### A crystal with a chosen electronic permittivity from among crystals that contain oxygen

Which of 10 crystals that contain oxygen has an electronic permittivity of 6.1, within 0.1? We calculate the electronic permittivity one candidate at a time with PBEsol in the unnamed plane-wave code.

For each candidate, the minimum direct gap is already known from earlier calculations:

<table>
<tr><th>candidate</th><th>minimum direct gap (eV)</th></tr>
<tr><td>BaSrTi2O6 (Cm)</td><td>2.4</td></tr>
<tr><td>Lu2Si2O7 (P2_1/m)</td><td>5.0</td></tr>
<tr><td>TiO2 (Pbca)</td><td>2.3</td></tr>
<tr><td>SrZrO3 (I4/mcm)</td><td>3.7</td></tr>
<tr><td>TiSnO4 (I-4m2)</td><td>2.7</td></tr>
<tr><td>LiNbO3 (R-3)</td><td>4.0</td></tr>
<tr><td>Y2ScAu3O6 (C2/m)</td><td>2.3</td></tr>
<tr><td>Sc2NbSbO8 (Cm)</td><td>3.5</td></tr>
<tr><td>Ba3Ta2O8 (R-3m)</td><td>4.6</td></tr>
<tr><td>NaTaO3 (R3c)</td><td>2.8</td></tr>
</table>

Among crystals that contain oxygen, a larger minimum direct gap has mostly gone with a lower electronic permittivity in earlier results. We use this to pick candidates.

We start with Y2ScAu3O6, which gives 6.3.

To bring the value down, the search moves to a larger minimum direct gap and takes BaSrTi2O6 (2.4 eV), which gives 6.1.

With 6.1, BaSrTi2O6 reaches the target of 6.1. The search took two runs.